Candidates are drawn from 13 crystals that contain zinc, and for each in turn the maximum atomic spin moment is calculated with PBE in VASP. The aim is a value of 2.454 μB, within 0.200 μB.

The table below lists the mean nearest-neighbour distance for each candidate, taken from earlier calculations.

\begin{tabular}{lr}
\hline
candidate & mean nearest-neighbour distance (Å) \\
\hline
ZnCu3O4 (Imm2) & 1.9827 \\
ZnCdNiO3 (Imm2) & 2.0197 \\
Zn5CuO6 (Cm) & 1.9896 \\
Ca8ZnCuO10 (R-3m) & 2.3508 \\
SmZnSi (P4/nmm) & 2.7728 \\
Zn5CuO6 (P3m1) & 1.9925 \\
MgZn8CuO10 (C222) & 1.9954 \\
Mn3Zn2Al (P4/mmm) & 2.6313 \\
MnZn3 (R-3m) & 2.6731 \\
EuZn2SeC (P3m1) & 2.3349 \\
K4MnZnTe4 (I222) & 3.0659 \\
Mn3ZnC (Pm-3m) & 2.0949 \\
MgZn2CuO4 (Cm) & 1.9828 \\
\hline
\end{tabular}

The choice is guided by earlier results for crystals that contain zinc, in which a larger mean nearest-neighbour distance is mostly accompanied by a larger maximum atomic spin moment. The first candidate is ZnCu3O4, with a maximum atomic spin moment of 0.551 μB. The value lies below the target, so EuZn2SeC, whose mean nearest-neighbour distance of 2.3349 Å is larger, is calculated next, giving 6.566 μB. Drawing a straight line through the two latest results gives a mean nearest-neighbour distance of roughly 2.0941 Å. Mn3ZnC, with 2.0949 Å, is nearest among those remaining and returns 2.399 μB. The result falls within the tolerance of the target, so this is the crystal being sought.